Among 12 films with (11-20) faces, one with a surface energy of 2.846 J/m² within 0.100 J/m² is sought. Each candidate is calculated separately using PBEsol in the unnamed plane-wave code. Values of the mean nearest-neighbour distance from earlier calculations are available for the candidates and are summarised below.

```
candidate           crystal structure    film  mean nearest-neighbour distance (Å)
HfTiCN(11-20)                    R-3m   7.8 Å                                2.092
WMoC(11-20)                      P3m1   6.1 Å                                2.062
KHgAs(11-20)                 P6_3/mmc   9.0 Å                                2.776
CoCu(11-20)                   WC type   4.9 Å                                2.349
AlGa2In2As5(11-20)                R3m   8.2 Å                                2.476
Ga5As3P2(11-20)                   R3m   7.9 Å                                2.382
MgO(11-20)                   P6_3/mmc  10.5 Å                                1.994
SrBi2O6(11-20)                  P-31m   5.6 Å                                2.079
ZnAl4As4Se(11-20)                 R3m   8.0 Å                                2.414
Hf2CoCuGe2(11-20)                 R3m   6.2 Å                                2.440
Li4MgHg2Ge(11-20)                 R3m   6.8 Å                                2.692
Ga3AlAs4(11-20)                   R3m   8.0 Å                                2.434
```

The choice was guided by earlier results for films with (11-20) faces, in which a larger mean nearest-neighbour distance mostly comes with a lower surface energy.

1. The first candidate is Hf2CoCuGe2(11-20), with a surface energy of 2.229 J/m².
2. The value is under the target. Next is CoCu(11-20), whose mean nearest-neighbour distance is smaller, at 2.349 Å. The result is 2.342 J/m².
3. Since the value is too low, the next candidate should have a smaller mean nearest-neighbour distance. HfTiCN(11-20) (2.092 Å) is chosen and gives 3.352 J/m².

Based on the results and the rule used to guide the search, the crystal sought should have a mean nearest-neighbour distance between 2.092 Å and 2.349 Å. None of the remaining candidates falls within these limits, so the search was stopped. The nearest value came from CoCu(11-20) (2.342 J/m²).